We seek the biaxial strain in the (010) plane at which BC2N (P222_1) has a maximum zone-centre phonon frequency without LO shift of 1255.7 cm⁻¹, within 2.0 cm⁻¹. The calculations use PBEsol in VASP 6.6.1. Only the following settings can be computed: -2.4, -1.6, -0.8 and 0 %.

We start at 0 %. The result is 1241.0 cm⁻¹. An extreme setting was tried first. The value there is too low. Only one direction is left open. Setting -0.8 % is run next. It yields 1256.5 cm⁻¹. Target reached: at -0.8 %, the value is 1256.5 cm⁻¹. The search needed two runs.